The task is to find, among 12 crystals that contain nitrogen, one whose elastic constant C33 is 523.2 GPa within 20.0 GPa. The elastic constant C33 comes from SevenNet-0 calculations in SevenNet, run for one candidate at a time. Earlier calculations give the volume per atom for every candidate, listed below.

| candidate | volume per atom (Å³) |
|---|---|
| HfTi3CN3 (P4mm) | 10.4 |
| Al2PN (P3m1) | 14.9 |
| Hf2VCN2 (P-3m1) | 11.1 |
| Nb6CN2 (P-31m) | 14.0 |
| AgHg2N (P4/mmm) | 25.3 |
| Hf2Ti2VN5 (R3m) | 10.4 |
| HfWN (P31m) | 13.8 |
| Hf2NbCN2 (P-3m1) | 11.8 |
| Ti4V2CN (P-3m1) | 13.3 |
| Ga5SbP2N2 (R3m) | 18.9 |
| TaNbN2 (P-6m2) | 11.0 |
| NbCr2CN2 (P3m1) | 9.6 |

Among crystals that contain nitrogen, a larger volume per atom has mostly gone with a lower elastic constant C33 in earlier results, so the next candidate is chosen accordingly.

For Ti4V2CN, the first candidate, the result is 261.1 GPa. Too low. The next candidate is NbCr2CN2, whose volume per atom is smaller at 9.6 Å³, and it gives 520.2 GPa. That result is within the tolerance of the target, so this is the crystal the search was after.